# Tuning the minimum direct gap of Sb2TeSeS (R3m) through the biaxial strain in the (0001) plane

This search looks for the biaxial strain in the (0001) plane that gives Sb2TeSeS (R3m) a minimum direct gap of 0.58 eV, within 0.01 eV. Each run is a calculation with PBE+D3(BJ) in Quantum ESPRESSO 7.5. Runs were possible at a fixed set of values, namely -0.75, 0, +0.75 and +1.5 %.

The first run, at 0 %, gives 0.55 eV.

The result lies below the target. A second run, at -0.75 %, is needed to find the direction. It yields 0.58 eV.

That is within the tolerance, so the search ends here.